Finding the pressure that gives NbB2 (P6/mmm) a desired mean nearest-neighbour distance

The question here is at which pressure the mean nearest-neighbour distance of NbB2 (P6/mmm) reaches 1.993 Å, within 0.001 Å. Calculations with PBEsol in the unnamed code are used to answer it. Calculations are available only at the following settings: 0, 2, 4 and 6 GPa.

The first run, at 0 GPa, gives 2.001 Å. With the result too high, we can rely on a simple physical fact: pressure usually brings the atoms closer together. The setting that this suggests next is 2 GPa, and it gives 1.997 Å. A straight line through the last two runs reaches the target at about 4.0 GPa. The nearest available setting is 4 GPa, which gives 1.993 Å. With that, the target is met within the tolerance, and the search ends.